## Which of the crystals that contain antimony has the wanted density?

This example searches among 14 crystals that contain antimony. The goal is a density of 7.184 g/cm³, within 0.200 g/cm³. Each run calculates one candidate with PBEsol in VASP 6.6.1.

The mean atomic mass of each candidate is already known. It is listed below.

| candidate | structure | mean atomic mass (u) |
|---|---|---|
| LuPb2SbO6 | P4/mmm | 81 |
| AlGa3Sb4 | P3m1 | 90 |
| In3TlBi2Sb2 | Cm | 151 |
| LiAgSb2F12 | R-3m | 37 |
| Mg2Sb | I4/mmm | 57 |
| RuSb2 | Pnnm | 115 |
| InBiSbAs | R3m | 130 |
| Ga4SbAs3 | P3m1 | 78 |
| GaSb3Te4Se2 | Cm | 110 |
| Sr2VSbO6 | Fm-3m | 44 |
| TlSbSe2 | R-3m | 121 |
| Na2LaBiSb | P4/nmm | 103 |
| FeRuSb2O6 | R3 | 50 |
| BaMnSb2 | I4/mmm | 109 |

For crystals that contain antimony, earlier results link the two properties: a higher mean atomic mass mostly comes with a higher density. This tells us which candidate to try. The search begins with LiAgSb2F12, which gives 3.519 g/cm³. Too low. We move to a higher mean atomic mass and choose GaSb3Te4Se2 (110 u). This gives 6.382 g/cm³. Draw a straight line through the last two points. It meets the target near a mean atomic mass of 130 u. The closest remaining candidate is InBiSbAs (130 u). The result is 8.028 g/cm³. A linear estimate from the last two results gives a mean atomic mass of about 120 u. Among the crystals left, TlSbSe2 is nearest, at 121 u. There we get 7.301 g/cm³. This crystal is the one we were looking for.